**Birefringence of AlAgO2 (P6_3/mmc) tuned by biaxial strain in the (0001) plane**

Aim of this series: the biaxial strain in the (0001) plane giving AlAgO2 (P6_3/mmc) a birefringence of -0.1694 within 0.0004, found from runs with PBEsol in VASP. Only the settings 0, +1.5, +3 and +4.5 % were available for runs.

The series began at +4.5 %, with a result of -0.1632. The first run had used a setting at one end of the range, and its result was too high. Only settings on one side were left, so +1.5 % came next. It gave -0.1694. The search ended here, since the result was inside the tolerance. Total: two runs.